**Which of the crystals that contain scandium has the wanted band gap**

I looked for a crystal among 8 crystals that contain scandium whose band gap is 4.355 eV, allowing 0.050 eV either way, using PBE in CP2K on one candidate at a time. For reference, here is the mean nearest-neighbour distance of every candidate from earlier calculations.

```
candidate	mean nearest-neighbour distance (Å)
Sc2PBr (P4/mmm)	2.907
ScGaGeS4 (I-4m2)	2.527
ScGa3In4N8 (Pm)	2.046
ScAlAsP (Pmm2)	2.477
ScAlO3 (R32)	1.972
ScAl2In2N5 (R3m)	2.009
ScAl (CsCl type)	2.926
ScGe2Sb3Te4Se4 (C222)	2.875
```

For crystals that contain scandium, earlier results suggest that the band gap is mostly smaller when the mean nearest-neighbour distance is larger. I pick the next candidate with this in mind. The first run, on ScGaGeS4, gives 0.000 eV. The result is too low. Next is ScAl2In2N5, whose mean nearest-neighbour distance is smaller at 2.009 Å, and it gives 1.177 eV. Too low, so I move to a smaller mean nearest-neighbour distance and pick ScAlO3 (1.972 Å). The result is 4.340 eV. This is the crystal I was looking for.